Which share of Pb replaced by Mg brings the density of PbSe (rock salt) to 6.2 g/cm³ within 0.2 g/cm³? r2SCAN runs in VASP 6.6.1 decide it. The settings are limited to 0, 25, 50, 75 and 100 %.

Beginning at 100 %: 4.2 g/cm³.

With the first run at an end of the range and its value too low, only one direction is left. Running 50 % gives 6.3 g/cm³.

The target of 6.2 g/cm³ is met within tolerance, so the search stops here.

Interpolated between the runs, the setting for exactly 6.2 g/cm³ is about 52.4 %.